Problem: at which pressure does the lattice parameter b of Fe7NiPt8 (Cmmm) reach 14.570 Å, within 0.030 Å? We answer this with PBEsol calculations in VASP 6.6.1. Calculations are available only at the following settings: 0, 4, 8 and 16 GPa.

The first run, at 0 GPa, gives 14.795 Å.

Physics tells us that pressure usually shortens the lattice parameters. With the current value too high, the search moves to 8 GPa, which gives 14.623 Å.

That step went the right way but not far enough, so the next run is at 16 GPa, further on. It gives 14.478 Å.

No setting meets the target of 14.570 Å. Its value falls between the results for 8 GPa and 16 GPa, which are neighbours, but both miss it. Of the two, 8 GPa comes closest at 14.623 Å, and linear interpolation places the target at about 10.9 GPa.